PET-MAD-S 1.6 calculations in UPET locate the biaxial strain in the (11-20) plane that gives MoP (WC type) a volume per atom of 14.8 Å³, within 0.1 Å³. The available runs cover -2, -1, 0, +1 and +2 % and no settings in between.

The search begins at 0 %, which gives 14.4 Å³.

The current result is too low, and stretching a crystal usually gives it more volume. The search therefore tries +2 % next and obtains 14.8 Å³. That meets the target of 14.8 Å³ within the tolerance, and the search stops.